Finding the biaxial strain in the (001) plane that gives AlInPt (half-Heusler) a chosen Fermi velocity

Let's find the biaxial strain in the (001) plane at which the Fermi velocity of AlInPt (half-Heusler) hits 11.11 ×10⁵ m/s, within 0.03 ×10⁵ m/s. We use VASP with r2SCAN for each run. The list of possible settings is short: 0, +1.2, +2.4 and +3.6 %. Nothing outside that list can be run.

A first run at 0 % gives 11.33 ×10⁵ m/s. Since the first run sat at one end of the range and its value was already too high, there is only one direction left to go. So we move to +2.4 %, which gives 11.04 ×10⁵ m/s.

The target lies between the results at 0 % and +2.4 %, so we try +1.2 %, which sits between them. It gives 11.20 ×10⁵ m/s. No setting hits the target here. The neighbours +1.2 % and +2.4 % bracket 11.11 ×10⁵ m/s, yet both miss by more than the tolerance. The nearest result comes from +2.4 %, at 11.04 ×10⁵ m/s, and a straight line between the two puts the crossing near +1.9 %.